We search for the pressure that brings the density of PbTiO3 (cubic perovskite) to 8.492 g/cm³ within 0.020 g/cm³, using WC in GPAW. Runs are available at 0, 4, 8 and 12 GPa and at no other setting.

At 0 GPa, the first calculation yields 8.332 g/cm³. The value so far is too low. Since pressure raises the density, the search moves to 4 GPa, which gives 8.500 g/cm³. The value is close enough to the target, so the search concludes after two runs. From an interpolation between the runs, we estimate that 3.81 GPa gives exactly 8.492 g/cm³.